Using PBEsol in SIESTA 5.4.2, we will calculate the minimum direct gap of 11 crystals that contain aluminium one by one until we find one at 5.56 eV, allowing a deviation of 0.10 eV. As a preparation step, all crystal structures were relaxed with PBE.

We already know the mean atomic mass of all candidates. It is listed below.

```
candidate	mean atomic mass (u)
Al3Ga3In2N8 (Pm)	39.5
AlGa4As5 (I-4)	68.0
Al3InP4 (P3m1)	40.0
AlPO4 (P3_121)	20.3
AlGaBN3 (P3m1)	24.9
AlBAs2 (R3m)	46.9
AlGa5P6 (P3m1)	46.8
Sc2AlIn2N5 (I4mm)	41.7
Al3GaAs3P (R3m)	50.8
AlInO3 (Cm)	38.0
YAlO3 (R3)	32.8
```

Among crystals that contain aluminium, those with a higher mean atomic mass have mostly shown a smaller minimum direct gap in earlier results. That rule guides the choice here.

Starting with Sc2AlIn2N5, the calculation yields 0.46 eV. Because the result is too low, we choose AlPO4, whose mean atomic mass of 20.3 u is lower. Its result is 5.52 eV. That value is close enough to the target of 5.56 eV, and this crystal is the one the search was after. It took two runs.